### Searching among crystals that contain aluminium for a chosen maximum zone-centre phonon frequency without LO shift

The question is which of 14 crystals that contain aluminium has a maximum zone-centre phonon frequency without LO shift within 30 cm⁻¹ of 1246 cm⁻¹. Calculations with LDA in Quantum ESPRESSO are made for one candidate after another. The candidates are listed below together with their mean nearest-neighbour distance. Each value is taken from earlier calculations.

```
candidate  structure  mean nearest-neighbour distance (Å)
AlB2N3        P6_3mc                               1.5879
Al4AsP3          R3m                               2.3609
Al2CoCu      Heusler                               2.4734
Al2PN           P3m1                               2.0243
Al2CuRh      Heusler                               2.5492
AlGaSbP         P3m1                               2.4177
Al2AsP         P-4m2                               2.3823
AlBAsN         P-6m2                               1.8665
TiAlCuIr       F-43m                               2.5918
TaAlRu2      Heusler                               2.6336
Al3Sb2As        Imm2                               2.5135
GaAlP2        Pmc2_1                               2.3386
LaYAl2O6         R32                               1.9683
Al4Sb3As        P3m1                               2.5643
```

Within crystals that contain aluminium, earlier results show a trend. Those whose mean nearest-neighbour distance is larger mostly have a maximum zone-centre phonon frequency without LO shift that is lower. This trend guides which candidate is taken next.

The first candidate is TaAlRu2. Its maximum zone-centre phonon frequency without LO shift comes out as 310 cm⁻¹. Being below the target, this calls for a candidate with a smaller mean nearest-neighbour distance. AlB2N3, at 1.5879 Å, gives 1256 cm⁻¹. With this result, the target of 1246 cm⁻¹ is met within the tolerance. The crystal sought has thus been found.